# Finding the biaxial strain in the (010) plane that gives ZrTiSi4 (F222) a wanted volume per atom

Using r2SCAN in GPAW 26.7.0, the volume per atom of ZrTiSi4 (F222) is calculated at several values of the biaxial strain in the (010) plane until it comes to 15.813 Å³, within 0.040 Å³. The calculations are limited to -1.6, -0.8, 0, +0.8 and +1.6 %, and no other settings are possible.

A first calculation at 0 % gives 15.378 Å³. Current value: too low. Because stretching a crystal usually gives it more volume, the search moves toward +0.8 %. Result: 15.597 Å³.

Drawing a straight line through the last two points puts the target near +1.59 %. We run at +1.6 %, the closest setting, and get 15.818 Å³. The result falls within the tolerance. No further runs are needed.